At what strain along [111] under uniaxial stress does the transverse strain of ScAl2 (cubic Laves) reach 0.23 %, within 0.03 %? We answer this with PBE calculations in VASP. Runs are limited to -1.5, -0.75, +0.75 and +1.5 %, and no intermediate settings are available.

We begin at −1.5 %, which gives 0.32 %.

Physically, a crystal that is stretched in one direction usually shrinks across it. As the value so far is too high, the next run was made with −0.75 %, which yields 0.16 %.

None of the available settings gives a result within the tolerance of the target value. The target, 0.23 %, lies between the results for −1.5 % and −0.75 %, which are adjacent settings. The closest result is 0.16 %, for −0.75 %, and a straight line between the two results meets the target at about −1.08 %.